# Finding the biaxial strain in the (100) plane that gives TaNbVN3 (Pm) the right in-plane stress

Calculations with r2SCAN in VASP 6.6.1 are used to track down the biaxial strain in the (100) plane at which the in-plane stress of TaNbVN3 (Pm) comes to 18.470 GPa, allowing a margin of 2.000 GPa. Runs are available at -2.4, -1.2, +1.2 and +2.4 % and at no other settings.

A first calculation at -2.4 % yields -20.459 GPa. So far the result is too low. Physics offers a guide here: more stretching needs more tensile stress. Following that hint, the next run uses +1.2 % and yields 8.997 GPa.

A straight line through the last two runs reaches the target at about +2.4 %. The nearest available setting is +2.4 %, which gives 17.340 GPa. This is within the tolerance of the target value, so no further runs are needed.

Here is the full set of runs, in the order in which they were performed.

<table>
<tr><th>strain (%)</th><th>in-plane stress (GPa)</th></tr>
<tr><td>-2.4</td><td>-20.459</td></tr>
<tr><td>1.2</td><td>8.997</td></tr>
<tr><td>2.4</td><td>17.340</td></tr>
</table>